Calculations with r2SCAN+D3(BJ) in VASP are used to search 12 crystals that contain potassium. The target is a band gap of 4.2 eV, with a tolerance of 0.1 eV. One candidate is calculated at a time.

Earlier calculations give the volume per atom for every candidate. The following table lists them.

| candidate | volume per atom (Å³) |
|---|---|
| K2CdI2F2 (P4/mmm) | 30.04 |
| K3ZnH5 (I4/mcm) | 16.63 |
| CsK3H4 (Pm-3m) | 25.14 |
| K4Ga4Se7S (P3m1) | 29.40 |
| KNO3 (R3m) | 14.41 |
| KLaO2 (R-3m) | 18.30 |
| K3NaSe2O6 (P-3) | 16.63 |
| K3Au3Sb2 (R-3m) | 29.50 |
| KH (rock salt) | 22.00 |
| Rb2KAu3Sb2 (R-3m) | 31.86 |
| RbK3Se2Br6Cl6 (R3m) | 29.01 |
| K2Hg3Sn2S8 (C2) | 27.33 |

Earlier results suggest a rule that holds for crystals that contain potassium. Where the volume per atom is larger, the band gap is mostly smaller. We follow this rule in choosing candidates.

1. The starting candidate is CsK3H4. The value obtained is 2.9 eV.
2. The result lies below the target. We therefore turn to a crystal with a smaller volume per atom: KLaO2, at 18.30 Å³. Its value is 4.2 eV.

This is the crystal we were looking for.